# Finding the biaxial strain in the (001) plane that gives TiNbSn2O6 (I4mm) a target volume per atom

Using PBEsol as run in VASP, calculations are performed for TiNbSn2O6 (I4mm) at several values of the biaxial strain in the (001) plane until its volume per atom lies within 0.006 Å³ of 13.036 Å³. Runs can be carried out only at -1.5, 0, +1.5 and +3 %, so the answer has to be found among these settings.

The search begins at 0 %, where the result is 12.908 Å³.

So far the value is too low. Since stretching a crystal usually gives it more volume, the next setting should lie on the side that corrects this, and +3 % was chosen. It gave 13.033 Å³.

This result lies close enough to the target, so no further runs are needed.